At which pressure does the lattice parameter c of SiC (R3m) come to 60.6049 Å, within 0.0300 Å? We answer this with non-SCC DFTB runs in DFTB+. We can run the calculations only at 0, 1.5, 3 and 6 GPa.

The run at 0 GPa gives 60.8761 Å. So far the value is too high, and pressure usually shortens the lattice parameters. This points to 1.5 GPa as the next setting. It gives 60.7276 Å. The linear estimate from the last two runs points to 2.7 GPa. We run at 3 GPa, the closest setting we have, and get 60.5894 Å. That lies close enough to 60.6049 Å, and the search ends after three runs.